### Finding the biaxial strain in the (001) plane that gives TiSi2O6 (C222) a wanted volume per atom

At which biaxial strain in the (001) plane does the volume per atom of TiSi2O6 (C222) reach 16.12 Å³, within 0.02 Å³? This is answered with PW91 calculations in VASP 6.6.1. Only the following settings can be run: 0, +1, +2 and +3 %.

The first run, at +3 %, gives 16.32 Å³.
The value so far is too high. Since stretching a crystal usually gives it more volume, the next setting should lie on the side that corrects this, so the next run uses +2 %. It gives 16.23 Å³.
A straight line through the last two runs reaches the target at about +0.8 %. The nearest available setting is +1 %, which gives 16.12 Å³.
That is close enough to the target 16.12 Å³, and the search ends after three runs.